## Among crystals of space group P6_3/mmc: which crystal has the maximum zone-centre phonon frequency without LO shift we need

The task: among 12 crystals of space group P6_3/mmc, find one whose maximum zone-centre phonon frequency without LO shift is 418.88 cm⁻¹, within 20.00 cm⁻¹. We run PET-OMat-S in UPET 0.3.1 for one crystal at a time.

We already know the volume per atom of each candidate from earlier calculations:

| candidate | volume per atom (Å³) |
|---|---|
| Li2AuP | 15.4 |
| La2Pb | 33.2 |
| ScAl3C3 | 11.7 |
| GdHgPb | 27.4 |
| Sc2BiP | 22.5 |
| La2Sn | 32.1 |
| ScGa3C3 | 12.3 |
| ScIn3C3 | 15.8 |
| TiC | 12.2 |
| NiPdGe | 13.8 |
| NbC | 13.4 |
| Na2MgSn | 28.1 |

Earlier results give us a rule of thumb for crystals of space group P6_3/mmc. When the volume per atom is larger, the maximum zone-centre phonon frequency without LO shift is mostly lower. This guides which candidate we try.

We begin with Sc2BiP and get 320.96 cm⁻¹. This is too low, so we go to a crystal with a smaller volume per atom. That is Li2AuP, with 15.4 Å³. Its result is 420.52 cm⁻¹. It meets the target within the tolerance. We have found our crystal.